For Ba2CaTi3O9 (Amm2), the mean nearest-neighbour distance is to reach 2.0478 Å, within 0.0004 Å. The biaxial strain in the (001) plane needed for this is found with MACE-MPA-0+D3(BJ) calculations in MACE. Values can be obtained at -1.5, -0.75, 0, +0.75 and +1.5 %, but not in between.

The first setting is 0 %. It gives 2.0535 Å. So far the value is too high. It is known that stretching a crystal usually moves its atoms apart. The search therefore moves to -1.5 %, which gives 2.0476 Å. This lies close enough to the target of 2.0478 Å. The search stops after two runs. By interpolation between the runs, 2.0478 Å itself would lie at about -1.449 %.